The aim is to find, among 11 boron-doped crystals, a crystal whose maximum gap near the Fermi level is 1.806 eV to within 0.100 eV. Candidates were calculated one after another using PBE in VASP. The distance to the site's neighbours of each candidate is known from earlier calculations and is listed in the table below.

| candidate | crystal structure | defect | mean distance to neighbours (Å) |
|---|---|---|---|
| LiC | Immm | B-doped, −1.5% biaxial strain in the (100) plane, cell of 32 atoms | 1.3703 |
| GaAlP2 | P-4m2 | B-doped, cell of 24 atoms | 2.0615 |
| Mg2SiSnN4 | I-4 | B-doped, cell of 32 atoms | 1.6165 |
| SiGeN2O | Cm | B-doped, cell of 30 atoms | 1.5644 |
| SiO2 | C2/c | B-doped, cell of 24 atoms | 1.4703 |
| Si3GeO8 | P-4 | B-doped, cell of 24 atoms | 1.4714 |
| CaCN2 | R-3m | B-doped, cell of 32 atoms | 1.3377 |
| NaYC2O6 | C2 | B-doped, cell of 30 atoms | 1.3724 |
| TiSi4C5 | R3m | B-doped, cell of 40 atoms | 1.9872 |
| Si5GeC6 | P3m1 | B-doped, cell of 48 atoms | 1.9712 |
| Si3N4 | P31c | B-doped, cell of 28 atoms | 1.6105 |

For boron-doped crystals, earlier results indicate that the maximum gap near the Fermi level is mostly smaller where the distance to the site's neighbours is larger. The choice of candidates follows this tendency.

The first candidate is B-doped GaAlP2, whose maximum gap near the Fermi level comes out as 1.410 eV.

The value lies below the target. B-doped TiSi4C5, whose distance to the site's neighbours is smaller at 1.9872 Å, is therefore calculated next and gives 0.483 eV.

With B-doped TiSi4C5, the result departed from the target despite the rule of thumb. Other factors besides the distance to the site's neighbours evidently play a part, and the search goes on. The next candidate is B-doped Si3N4, selected for its smaller distance to the site's neighbours of 1.6105 Å, since the previous value was too low. Its result is 4.604 eV.

To lower the result, a candidate with a larger distance to the site's neighbours is needed. B-doped Si5GeC6, at 1.9712 Å, gives 1.301 eV.

As the result falls short of the target, the search moves to a smaller distance to the site's neighbours. The next candidate, B-doped Mg2SiSnN4 (1.6165 Å), yields 1.789 eV.

The result falls within the tolerance, so this crystal is the one that was looked for, and the search ends after five runs.